## Finding one of the crystals that contain boron with the wanted effective electron mass

Using LAK in VASP, we searched among 13 crystals that contain boron for one whose effective electron mass is 0.236 mₑ, allowing a deviation of 0.010 mₑ, and calculated the candidates one by one. The minimum direct gap of each candidate is known from earlier calculations and is listed in the table below.

```
candidate	structure	minimum direct gap (eV)
Ga2InB2As5	I-4m2	0.637
Ga2BP3	I-4m2	1.290
GaBSbP	P3m1	1.338
GaIn2BP4	Pm	0.829
AlBSbP	P3m1	1.594
GaBPN	P3m1	1.026
ScAl2B3N6	P31m	4.284
Al2BN3	P3m1	5.248
In2BN3	P3m1	0.614
Al3BAs2P2	Pm	1.361
AlBAsN	R3m	1.351
AlIn2BN4	Cm	1.118
GaIn2BN4	Pm	1.158
```

Since earlier work on crystals that contain boron found that a larger minimum direct gap usually accompanies a larger effective electron mass, the candidates were chosen with this in mind.

The search opened with AlBSbP, which gave 0.282 mₑ. Since the value lay above the target, the next candidate was Ga2BP3, which has a smaller minimum direct gap of 1.290 eV, and its calculation returned 0.376 mₑ. Against our expectation, Ga2BP3 took us further from the target, which shows that the minimum direct gap is not the only factor involved. The search went on nonetheless. Since the value lay above the target, the next candidate was In2BN3, which has a smaller minimum direct gap of 0.614 eV, and its calculation returned 0.107 mₑ. A linear estimate from the latest two points places the target at a minimum direct gap of about 0.938 eV, and GaBPN, whose minimum direct gap of 1.026 eV is closest among those left, gave 0.242 mₑ. This is the crystal that was sought, so the search ended here after four runs.